# Search among crystals that contain tantalum for a set mean nearest-neighbour distance

We search 11 crystals that contain tantalum for a mean nearest-neighbour distance of 2.06 Å, allowing 0.03 Å. The mean nearest-neighbour distance of each candidate is computed separately with r2SCAN in GPAW. The known mean atomic mass of all candidates is listed in the following table.

```
candidate         structure  mean atomic mass (u)
TiTaCu2             Heusler                 88.98
TaVO4                I4_1md                 49.31
TaNbMo6              P4/mmm                106.19
TaCo3Ru3W              P4mm                105.60
HfTaC2                 R-3m                 95.87
Ta3Al5               P4/mmm                 84.72
BaTaO3     cubic perovskite                 73.26
TaClO2               P4/mmm                 62.10
TaNbSe5                  Pm                 95.53
Na2TaNbO6                R3                 41.58
KLaTa2O6              Fm-3m                 63.59
```

The choice is guided by earlier results for crystals that contain tantalum: where the mean atomic mass is higher, the mean nearest-neighbour distance is mostly larger as well.

The calculation for TaVO4, the first candidate, yields a mean nearest-neighbour distance of 1.97 Å. The result falls short of the target. We move to a higher mean atomic mass and take TaClO2 (62.10 u), which yields 2.07 Å. That meets the target of 2.06 Å within the tolerance. The search ends here, after two runs.